Using VASP 6.6.1 with PBE+D3(BJ), runs at several settings were made to find the biaxial strain in the (0001) plane at which the volume per atom of GaSe (P6_3/mmc) is 25.4 Å³, within 0.1 Å³. Only the settings 0, +0.8, +1.6 and +2.4 % were available for the runs.

The first run, at 0 %, gives 24.5 Å³. It is known that stretching a crystal usually gives it more volume. As the current value was too low, this pointed towards +1.6 %, and that run returned 25.1 Å³. Drawing a straight line through the last two results, the target would be reached at about +2.40 %. The closest setting available is +2.4 %, and it gives 25.4 Å³. This meets the target of 25.4 Å³ within the tolerance, which brought the search to an end.